We want the lattice parameter b of GaB5P2N4 (Amm2) to be 2.8175 Å, give or take 0.0005 Å. The setting we change is the pressure. Each run is a PBE+D3(BJ) calculation in VASP 6.6.1. Keep the available settings in mind. They are 0, 0.5, 1, 1.5 and 2 GPa, and nothing in between.

The first try is at 1 GPa, and it gives 2.8204 Å. With the value too high, we look to what we know: pressure usually shortens the lattice parameters. This points to 2 GPa, which gives 2.8146 Å. A straight line through the last two points meets the target at roughly 1.50 GPa. So we try 1.5 GPa next. The result is 2.8177 Å. Good, that is within the tolerance. No more runs are needed.

For reference, the table collects every run described so far. They appear in the order they were made.

| pressure (GPa) | b (Å) |
|---|---|
| 1 | 2.8204 |
| 2 | 2.8146 |
| 1.5 | 2.8177 |